Finding the pressure at which LiCu2Si (Heusler) reaches a target lattice parameter a

We determine at what pressure the lattice parameter a of LiCu2Si (Heusler) comes to 5.601 Å within a tolerance of 0.010 Å. The calculations are carried out with PET-OMAD-S in UPET 0.3.1. The setup permits computations at 0, 5, 10, 15 and 20 GPa, and no further settings are included in the series.

We begin at 0 GPa, where the calculation yields 5.681 Å.

As the current result is too high and pressure usually shortens the lattice parameters, the search continues on the side this indicates, with 5 GPa. That run gives 5.602 Å.

Since this falls inside the tolerance, the search ends, after two runs in total.